Which of the crystals of space group P3m1 has the desired band gap?

The task is to find, among 9 crystals of space group P3m1, a crystal with a band gap of 0.262 eV, give or take 0.040 eV. Calculations with MS0, carried out in VASP 6.6.1, are made for one candidate after another.

Each candidate's volume per atom is available from earlier calculations, and the table that follows sets these values side by side.

| candidate | volume per atom (Å³) |
|---|---|
| GeSiC2 | 11.06 |
| Zn2Hg2TeS3 | 24.74 |
| GaB2SbP2 | 16.58 |
| InB2SbP2 | 18.28 |
| Al2InSb2P | 28.10 |
| Zn2Cd2TeS3 | 24.65 |
| Al2InSb2As | 29.10 |
| Mg2Zn2TeS3 | 23.53 |
| AlB2SbP2 | 16.81 |

In earlier results for crystals of space group P3m1, a larger volume per atom has mostly been accompanied by a smaller band gap. We use this trend to decide which of the candidates to examine.

Our first calculation is for AlB2SbP2, and it returns a band gap of 0.895 eV. Being above the target, the result points toward a larger volume per atom, so we calculate Mg2Zn2TeS3 (23.53 Å³) and find 0.774 eV. Because the last value is too high, the next candidate should have a larger volume per atom. Al2InSb2As, at 29.10 Å³, is chosen and yields 0.234 eV. This crystal is therefore the one the search was looking for.